Using PBEsol in VASP, I looked for the strain along [11-20] under uniaxial stress at which the volume per atom of NaInO2 (R-3m) equals 12.583 Å³ to within 0.010 Å³. I could only run the calculations at -2, -1, 0, +1 and +2 %, so the answer has to come from those settings.

The first calculation, at 0 %, comes out at 12.456 Å³. So far the value was too low. It is well established that stretching a crystal usually gives it more volume, so the next setting to try was +2 %, and it gave 12.578 Å³. This is within the tolerance, so the search is over.